The thickness of a film with (110) faces is varied until the calculated minimum direct gap of InAs (zinc blende) comes within 0.020 eV of 0.535 eV. All runs use PBEsol in GPAW. Before these calculations, the structures had been relaxed with PBE. Runs are restricted to the settings 6.6, 8.7, 10.9 and 13.1 Å.

At 8.7 Å, the first run yields 0.759 eV. The value lies above the target. To establish the direction, a second run is made at 6.6 Å, with the result 0.814 eV.

The direction of the last step was wrong. A run at 10.9 Å, on the opposite side, yields 0.542 eV. This satisfies the tolerance. In total the search comprised three runs.